The aim of this part of the work was to locate the biaxial strain in the (0001) plane for which the volume per atom of FeIr (R-3m) equals 12.2 Å³ within a tolerance of 0.1 Å³. The calculations were carried out with PBEsol in VASP. Since runs are possible only at -3, -1.5, 0, +1.5 and +3 %, the answer is restricted to these values.

At 0 %, the initial run gives 12.8 Å³. It is known that stretching a crystal usually gives it more volume. As the current result was too high, this pointed to -1.5 % as the next setting, and the run there gave 12.5 Å³. The straight line defined by the last two results crosses the target at approximately -3.0 %, so the next run was made at -3 %, the nearest available setting. It yields 12.2 Å³. The result is thus within the tolerance, and the search concluded after three runs in total.

A complete record of the runs discussed above is given in the table that follows, in the order of their execution.

\begin{tabular}{lr}
\hline
strain (\%) & volume per atom (Å³) \\
\hline
0 & 12.8 \\
-1.5 & 12.5 \\
-3 & 12.2 \\
\hline
\end{tabular}